The aim is to find the biaxial strain in the (001) plane at which the density of Ba2ZrHfO6 (Fm-3m) reaches 7.337 g/cm³, within 0.020 g/cm³. Calculations with SevenNet-l3i5 in SevenNet 0.13.0 are used to answer this. Calculations are available only at the settings -3, -2, -1 and 0 %.

The search begins at −1 %, where the result is 7.131 g/cm³.

It is established that stretching a crystal usually lowers its density. Since the value so far is too low, the search moved to −3 %, where the calculation gave 7.340 g/cm³.

This is close enough to the target of 7.337 g/cm³, and the search stops.